The target was a band gap of 0.54 eV, within 0.02 eV, for InN (zinc blende), to be reached by choosing the thickness of a film with (110) faces. The calculations were done with PBE+rVV10L in VASP. The crystal structures had been relaxed with r2SCAN before these calculations. The calculations could be set up only at the following settings: 5.4, 8.9, 12.5 and 16.1 Å.

The first run, at 8.9 Å, gave 0.42 eV. The result lay below the target, and a second point was needed to find the direction. At 16.1 Å the value was 0.24 eV.

Since the value had moved away from the target, the next setting was 5.4 Å, in the other direction. It gave 0.55 eV. That value was close enough to 0.54 eV, and the search stopped there, having taken three runs.

All runs described above are listed below in the order in which they were carried out.

```
thickness (Å),band gap (eV)
8.9,0.42
16.1,0.24
5.4,0.55
```